## Which biaxial strain in the (0001) plane brings Zn2TeS (P3m1) to the desired mean nearest-neighbour distance

At which biaxial strain in the (0001) plane does the mean nearest-neighbour distance of Zn2TeS (P3m1) reach 2.4201 Å, within 0.0010 Å? To answer this I ran calculations with PBEsol in VASP 6.6.1. As it stands, we can compute results at 0, +1, +2 and +3 % and at no other settings.

I began at 0 %, which gave 2.4017 Å. With the result too low, I relied on the fact that stretching a crystal usually moves its atoms apart. That points towards +1 %, which gave 2.4106 Å. On a straight line through the two latest runs, the target falls at about +2.1 %. The run at +2 %, the closest available, gave 2.4194 Å. As this is within the tolerance, no further runs were needed. The search took three runs in total.